## Searching among crystals of space group Cm for a crystal with a set minimum direct gap

The task is to find, among 11 crystals of space group Cm, one with a minimum direct gap of 5.0 eV to within 0.2 eV. I run PBE0@PBE in GPAW 26.7.0 for one candidate after another. The geometries come from a prior relaxation carried out with PBE. Below, each candidate is listed with its mean atomic mass, which I already have.

```
candidate,mean atomic mass (u)
LuAlO3,49.99
Ge2SnTe2S,91.87
AlGa2P2N,40.40
ZnCdSn2O6,51.12
Ga3SbAsP,72.80
MgZn5S6,45.30
MgBe3O4,14.42
CsLiH4SO5,21.33
Al3InN4,31.47
Mg3CdO4,31.17
Na2Bi2TeS3,85.97
```

In earlier results for crystals of space group Cm, the minimum direct gap mostly went down when the mean atomic mass went up. This guides the search.

1. I start with AlGa2P2N, which gives 1.9 eV.
2. The result is below the target. Next is CsLiH4SO5, with a lower mean atomic mass of 21.33 u, which gives 7.0 eV.
3. A straight line through the last two results puts the target at a mean atomic mass of about 28.81 u. Of the candidates left, Mg3CdO4 comes nearest, with 31.17 u, and it gives 4.0 eV.

No untried candidate has a mean atomic mass in the window from 21.33 u to 31.17 u, which is where the results and the search rule point. I therefore end the search after three runs. The nearest value came from Mg3CdO4: 4.0 eV.